### Finding the share of W replaced by Hf at which W3MoN4 (Pmn2_1) has a desired formation energy

Calculations with LDA in VASP were used to locate the share of W replaced by Hf at which the formation energy of W3MoN4 (Pmn2_1) came to -1.0362 eV/atom, within 0.0500 eV/atom. Only the settings 0, 33.3, 50, 83.3 and 100 % were available for the calculations.

A first calculation was performed at 0 % and yielded -0.5831 eV/atom. An extreme setting was used first, and its result was too high. This left settings on one side only. Of these, 33.3 % was calculated next, with a result of -1.0385 eV/atom.

This met the target of -1.0362 eV/atom within the tolerance, completing the search after two runs. Exactly -1.0362 eV/atom would be reached at about 33.1 %, as estimated by interpolation between the runs.